**Tuning the mean nearest-neighbour distance of Sr2ZrTiO6 (P4/mcc) by biaxial strain in the (001) plane**

Problem: find the biaxial strain in the (001) plane for which the mean nearest-neighbour distance of Sr2ZrTiO6 (P4/mcc) equals 2.1142 Å within a tolerance of 0.0010 Å. Calculations use PBEsol in VASP 6.6.1. Consider only 0, +1, +2 and +3 %, since runs at any other setting are not possible here.

We begin at +2 % and obtain 2.1233 Å.

The value so far is too high. Since stretching a crystal usually moves its atoms apart, the next setting is +1 %. It gives 2.1145 Å.

The value is accepted. In total, two runs were made.